Calculations with PBEsol in VASP 6.6.1, one candidate at a time, are used to find which of 14 crystals of three elements has a volume per atom of 11.647 Å³, allowing 0.800 Å³. For every candidate, the mean atomic mass is known in advance and given in the following table.

| candidate | mean atomic mass (u) |
|---|---|
| K2MnF6 (Fm-3m) | 27.46 |
| ZrTi2N3 (I4/mmm) | 38.16 |
| NiPd3Ge4 (Pm) | 83.56 |
| ScTaN2 (P6_3/mmc) | 63.48 |
| Mg4Se3S (Cc) | 45.77 |
| BaICl (half-Heusler) | 99.89 |
| AlB3Sb4 (Amm2) | 68.31 |
| HfNb2C3 (P-3m1) | 66.72 |
| LiPd2Sn (Heusler) | 84.62 |
| NbMoN2 (P-6m2) | 54.22 |
| Ba2GeO4 (I4/mmm) | 58.76 |
| Zn2HgTe3 (I-4m2) | 119.02 |
| InTlS2 (I4/mcm) | 95.83 |
| Al2NiCu (R3m) | 44.05 |

Earlier results for crystals of three elements offer a useful guide: among them, a higher mean atomic mass mostly goes with a larger volume per atom. That pattern shapes the choice of which candidate to try.

For ScTaN2, the first crystal tried, the result is 10.580 Å³.

That is too low, so the next candidate should have a higher mean atomic mass: HfNb2C3, with 66.72 u. It gives 11.372 Å³.

This result is close enough to the target of 11.647 Å³, which makes this crystal the one sought.